Which of 13 crystals that contain aluminium has a band gap of 4.12 eV, within 0.20 eV? We calculate the band gap with PBEsol in Quantum ESPRESSO 7.5, one candidate at a time. A relaxation with PBE precedes these calculations and supplies the structures. The table below lists the mean atomic mass of each candidate, which is already known:

| candidate | mean atomic mass (u) |
|---|---|
| AlInCu2O4 (P-3m1) | 41.6 |
| LaAlO3 (I4/mcm) | 42.8 |
| Al5Cu3AgAu (Cm) | 63.0 |
| Al5As2P3 (R3m) | 37.8 |
| Al3Ni3Ru2 (Pmm2) | 57.4 |
| Al3GaIn2N6 (P31m) | 38.7 |
| Sr5Al9 (R-3m) | 48.6 |
| AlB4SbAs4 (Cm) | 49.2 |
| Al2O3 (Cmcm) | 20.4 |
| MnAl6 (Cmcm) | 31.0 |
| Al5Cu5Ru2 (R3) | 54.6 |
| Al3In2BN6 (P3m1) | 33.8 |
| ScAlGa2O6 (R3) | 30.7 |

Among crystals that contain aluminium, a higher mean atomic mass mostly goes with a smaller band gap, as earlier results show. The search uses this to choose its candidates.

We begin with Sr5Al9 and obtain 0.00 eV. The value falls short, so the search moves to a lower mean atomic mass. ScAlGa2O6, at 30.7 u, returns 3.77 eV. This is too low, so the next candidate has a lower mean atomic mass: Al2O3, with 20.4 u. It gives 4.20 eV. With this result, the search has found the crystal it needs.